To find which of 12 crystals that contain scandium has a formation energy of -3.2996 eV/atom, within 0.1000 eV/atom, we run PBEsol calculations in VASP 6.6.1 on one candidate at a time.

Earlier calculations give the mean nearest-neighbour distance of each candidate:

```
candidate,mean nearest-neighbour distance (Å)
YSc4In2N7 (R3m),2.271
ScTaZnAs (Pmmn),2.591
LuScSi2O7 (C2),1.726
ScPt2W (Amm2),2.673
Sc5AlN6 (Cm),2.071
ScAl2InO6 (Imm2),1.925
Sc2Zr2O7 (Fd-3m),2.099
Sc3In2N5 (R-3m),2.262
Sc6AlInN8 (Pmm2),2.190
ScGa2BN4 (Pm),1.771
ScN (NiAs type),2.264
KScZr2O6 (Amm2),2.089
```

Earlier results show a rule for crystals that contain scandium: if the mean nearest-neighbour distance is larger, the formation energy is mostly higher too. The choice follows this rule.

First comes ScTaZnAs: -0.3371 eV/atom. Since the value is too high, the next candidate has a smaller mean nearest-neighbour distance: ScGa2BN4 with 1.771 Å, giving -0.7899 eV/atom. Too high. We pick a crystal with a smaller mean nearest-neighbour distance, LuScSi2O7 (1.726 Å), and get -3.3332 eV/atom. That is close enough to the target of -3.2996 eV/atom, so this crystal is the answer.